Which biaxial strain in the (10-10) plane brings the density of AlN (P6_3/mmc) to 3.452 g/cm³? We accept results within 0.006 g/cm³. Each run is done with VASP at the PBE level. Only the settings -1.5, -0.75, 0, +0.75 and +1.5 % are available for runs.

The search begins at +0.75 %, with a result of 3.393 g/cm³. The last result is too low. The relevant physics is that stretching a crystal usually lowers its density. 0 % lies on the side this suggests. Its result is 3.422 g/cm³. A straight line through the last two runs reaches the target at about -0.78 %. The nearest available setting is -0.75 %, which gives 3.451 g/cm³. This value is close enough to the target of 3.452 g/cm³. The search took three runs.